This section identifies which of 9 crystals of space group F-43m has an elastic constant C11 of 42.7 GPa, within 8.0 GPa. The elastic constant C11 is calculated for one candidate at a time with SevenNet-l3i5 in SevenNet 0.13.0. The volume per atom of every candidate is known from earlier calculations and is given in the following table.

| candidate | volume per atom (Å³) |
|---|---|
| MgAl4CuO8 | 9.76 |
| Fe2RuSn | 14.59 |
| NaNdMgHg | 27.14 |
| ZrNi4Pd | 13.07 |
| CsLiMoO4 | 22.51 |
| Fe2NiSn | 13.52 |
| CaLiAlAu | 18.99 |
| CoNi2W | 12.04 |
| Na2InPb | 28.22 |

The choice of candidates rests on a trend seen in earlier results for crystals of space group F-43m, where a larger volume per atom mostly comes with a lower elastic constant C11.

1. The initial calculation, for Na2InPb, yields 20.2 GPa.
2. A result below the target calls for a crystal with a smaller volume per atom. The next candidate, NaNdMgHg (27.14 Å³), gives 37.8 GPa.

With its result inside the tolerance, this crystal is the one sought, and no further candidates are examined.